The target is a minimum direct gap of 1.004 eV, with a tolerance of 0.100 eV, and the candidates are 11 crystals that contain germanium. Their minimum direct gap is calculated individually with TASK in GPAW. The geometries on which these values rest were obtained by relaxation with r2SCAN.

The candidates are listed below with their mean atomic mass, which is known beforehand.

| candidate | mean atomic mass (u) |
|---|---|
| SiGe (Pmna) | 50.36 |
| Zn2GeSnO6 (R3) | 41.81 |
| TiGeSn2O8 (Cmm2) | 40.49 |
| MgHfCdGeO6 (R3) | 48.38 |
| Zr2SiGeO8 (I-4m2) | 34.26 |
| SiGe (zinc blende) | 50.36 |
| Si2Ge4SnPb (I-4) | 84.07 |
| TiGeO4 (Cmmm) | 30.75 |
| Os2Ge3 (P-4c2) | 119.67 |
| Cd2SiGeN4 (I-4) | 47.70 |
| Si3Ge5 (P3m1) | 55.93 |

The selection relies on a trend found earlier for crystals that contain germanium: a higher mean atomic mass mostly accompanies a smaller minimum direct gap.

The search begins with Cd2SiGeN4. Its minimum direct gap is 2.584 eV. The result exceeds the target. The next candidate is therefore Si2Ge4SnPb, whose mean atomic mass is higher at 84.07 u. Its result is 0.624 eV. Being below the target, the result points to a crystal with a lower mean atomic mass. For Si3Ge5, with 55.93 u, the calculation gives 1.101 eV. Since this crystal matches the target of 1.004 eV, the search concludes with it.